Calculations with r2SCAN in VASP determine the biaxial strain in the (001) plane at which the volume per atom of Al7GaAs8 (P-4m2) comes to 22.9 Å³, within 0.1 Å³. Settings other than 0, +1, +2 and +3 % are not available.

Starting at +1 % gives 23.1 Å³. The value so far is too high. Since stretching a crystal usually gives it more volume, the next setting is 0 %, which gives 22.9 Å³. The result is within the tolerance, so the search stops here, after two runs.